The aim is to find which of 14 films with (010) faces that contain arsenic has an ionisation energy of 4.65 eV, within 0.03 eV. The ionisation energy is calculated for one candidate at a time with PBEsol in VASP 6.6.1. The table lists the mean nearest-neighbour distance of each candidate, taken from earlier calculations.

| candidate | crystal structure | film | mean nearest-neighbour distance (Å) |
|---|---|---|---|
| Al2BAs3(010) | – | 11 Å, As at the surface | 2.224 |
| Al4Sb2AsP(010) | Cm | 8.3 Å | 2.457 |
| Si2As2O(010) | Cmc2_1 | 6.3 Å | 1.951 |
| Al2InAs2P(010) | Cm | 4.1 Å | 2.380 |
| Al2GaIn3As3P3(010) | Cm | 6.1 Å | 2.415 |
| As2Te2S(010) | Cm | 3.9 Å | 2.441 |
| Sr3As4(010) | Fdd2 | 4.4 Å | 2.755 |
| CdAs(010) | Pbca | 7.8 Å | 2.554 |
| Al2GaAs2P(010) | Imm2 | 17.8 Å | 2.393 |
| Al2Ga3Sb4As(010) | Cm | 4.3 Å | 2.535 |
| Ga5SbAs2P2(010) | Cm | 6.0 Å | 2.395 |
| Ga4Sb3As(010) | Cm | 8.5 Å | 2.543 |
| GaIn3As2P2(010) | Cm | 6.2 Å | 2.472 |
| Al5As4P(010) | Cm | 6.0 Å | 2.409 |

The candidates are films with (010) faces that contain arsenic. For such films with (010) faces that contain arsenic, earlier results link a larger mean nearest-neighbour distance with a lower ionisation energy in most cases. The choice relies on this link.

For the first candidate, Al2Ga3Sb4As(010), the ionisation energy comes out as 5.02 eV. The result is too high, so the next candidate has a larger mean nearest-neighbour distance: Sr3As4(010), at 2.755 Å. It gives 3.44 eV. Joining the two most recent results by a straight line indicates a mean nearest-neighbour distance of about 2.587 Å. Among those left, CdAs(010) (2.554 Å) lies nearest and gives 4.60 eV. Fitting a straight line to the last two points gives a target mean nearest-neighbour distance near 2.545 Å. Ga4Sb3As(010), with 2.543 Å, is the nearest candidate left and gives 4.64 eV. This crystal meets the target, which ends the search.